Using the unnamed code at the r2SCAN level, we calculate the band gap of 12 crystals that contain gallium one at a time until a value of 0.697 eV, within 0.100 eV, is found.

For each candidate, the mean atomic mass is available in advance and is shown below.

```
candidate,structure,mean atomic mass (u)
AlGa2Bi2N5,I-4m2,65
LiGaAu,half-Heusler,91
NaGaS2,I-42d,39
YAlGa6N8,C2/m,40
Ga7Sb6N,R3m,88
GaInTeSe,P4/mmm,98
Zn2GaCuS4,I-42m,49
GaAgO2,R-3m,52
LaScAlGaO6,R3,38
GaIn3P4,Pm,67
AlGa5As2P4,P3m1,54
AlGaPN,R3m,35
```

In the case of crystals that contain gallium, earlier work shows that a higher mean atomic mass is largely associated with a smaller band gap, and the search is steered accordingly.

1. AlGa2Bi2N5 is calculated first and gives 0.000 eV.
2. As this falls short of the target, a crystal with a lower mean atomic mass is chosen next: GaAgO2, with 52 u, which gives 1.095 eV.
3. A linear estimate based on the two latest results gives a mean atomic mass of about 57 u. The closest remaining crystal, AlGa5As2P4 (54 u), yields 0.722 eV.

This crystal therefore meets the criterion of 0.697 eV, and the search concludes after three runs.